Calculations with PBE+D3(BJ) in the unnamed code were run to find the strain along [11-20] under uniaxial stress that brought the mean nearest-neighbour distance of WS2 (P6_3/mmc) to 2.4022 Å within 0.0004 Å. Only the settings 0, +1, +2 and +3 % were available for runs.

The starting point was +3 %. The result was 2.3992 Å. The initial setting was at one end of the range, and the result was too low. All remaining candidates lay on one side of it. The next run used +2 % and gave 2.4020 Å. That value lay within the tolerance, and the search was closed.